Calculations with Quantum ESPRESSO, using PBE, are employed to determine the biaxial strain in the (001) plane at which the mean nearest-neighbour distance of NbO2 (Pbca) equals 2.0608 Å to within 0.0020 Å. Calculations are, however, available only at -2, -1, 0, +1 and +2 %, so the answer must be drawn from these settings alone.

A first calculation at 0 % produces 2.0654 Å. It is known that stretching a crystal usually moves its atoms apart. As the result obtained so far is too high, the search moves accordingly to −1 %, where the value is 2.0530 Å. No setting meets the requirement. The target of 2.0608 Å lies between the results for −1 % and 0 %, which are neighbouring settings, but neither result is within the tolerance. The closer of the two is 0 %, with 2.0654 Å. Linear interpolation between them reaches the target at about −0.4 %.